Screening of crystals of space group P2_1/m for maximum zone-centre phonon frequency without LO shift

The objective is to find, among 13 crystals of space group P2_1/m, a crystal whose maximum zone-centre phonon frequency without LO shift is 215 cm⁻¹ within 20 cm⁻¹. Each candidate is calculated separately with PET-OMat-S in UPET 0.3.1. The mean atomic masses of the candidates are known beforehand and are tabulated below.

```
candidate   mean atomic mass (u)
RuRe3                        165
HfTiCo2Si2                    67
NiRuSiGe                      65
Sn3P2N2                       64
VMoGe4                        73
CoPtB2                        69
ZrTiSi2                       49
Ni3PdSi4                      49
AgMo                         102
HfTiS4                        59
WMo3                         118
NiRuGe2                       76
TiVCo2Si2                     45
```

Earlier results for crystals of space group P2_1/m show that those with a higher mean atomic mass mostly have a lower maximum zone-centre phonon frequency without LO shift. This guides the choice of the next candidate. A first calculation, for TiVCo2Si2, gives 440 cm⁻¹. The result lies above the target, so NiRuGe2 is taken next because of its higher mean atomic mass of 76 u. It gives 264 cm⁻¹. Since the result exceeds the target, the next candidate should have a higher mean atomic mass. This is AgMo (102 u), which gives 219 cm⁻¹. This is the crystal that was sought, and the search ends.